One of 9 crystals of space group P4_2/mnm is to be found whose band gap is 6.12 eV, to within 0.20 eV. HSE06@PBE calculations in GPAW treat one candidate at a time. Relaxation of the structures was done first, with r2SCAN. Already known for every candidate is its mean atomic mass:

```
candidate  mean atomic mass (u)
K2Zn6O7                    38.8
BeSe                       44.0
BeO                        12.5
In3Ru                     111.4
CdO                        64.2
ZnS                        48.7
Tl3Ru                     178.6
BeS                        20.5
ZnF2                       34.5
```

Guide: among crystals of space group P4_2/mnm, earlier results link a higher mean atomic mass with a smaller band gap in most cases.

The search starts with BeO, which gives 9.07 eV. To lower the result, the next crystal has a higher mean atomic mass: ZnS, 48.7 u, giving 3.45 eV. By a straight line through the last two points, the target lies near a mean atomic mass of 31.5 u. ZnF2, with 34.5 u, comes closest and gives 6.09 eV. That is the crystal we were looking for, found after three runs.